# The formation energy of crystals that contain praseodymium: a screening for a target value

Which of 12 crystals that contain praseodymium has a formation energy of -1.864 eV/atom, within 0.100 eV/atom? Calculations with PBEsol in VASP are run for one candidate at a time.

The mean nearest-neighbour distance of every candidate is known from earlier calculations. The following table collects these values.

| candidate | structure | mean nearest-neighbour distance (Å) |
|---|---|---|
| PrCdAg2 | Heusler | 3.0378 |
| Pr2SO2 | P-3m1 | 2.4413 |
| PrGaO3 | cubic perovskite | 2.0755 |
| PrZnPO | R-3m | 2.3543 |
| Pr2TeO2 | P-3m1 | 2.5069 |
| PrTl2Cd | Heusler | 3.2100 |
| PrOs4P12 | Im-3 | 2.3653 |
| PrNi2Si3 | P6/mmm | 2.4855 |
| Pr3BePTe4 | P-43m | 2.6978 |
| PrTaTe | P4/nmm | 2.9538 |
| Li2PrAl2 | P4/nmm | 2.7628 |
| Pr3BePS4 | P-43m | 2.4115 |

In crystals that contain praseodymium, the formation energy has mostly increased with the mean nearest-neighbour distance in earlier results. The search relies on this tendency when choosing candidates.

First, Pr3BePTe4 is examined. Its formation energy is -0.817 eV/atom. The value exceeds the target, so the search moves to a smaller mean nearest-neighbour distance. The next candidate, Pr3BePS4, has 2.4115 Å. It yields -1.507 eV/atom. A straight line through the last two results puts the target at a mean nearest-neighbour distance of about 2.2634 Å. Of the remaining candidates, PrZnPO comes nearest, with 2.3543 Å. It gives -1.873 eV/atom. This is the crystal that was looked for. No further candidate needs to be examined.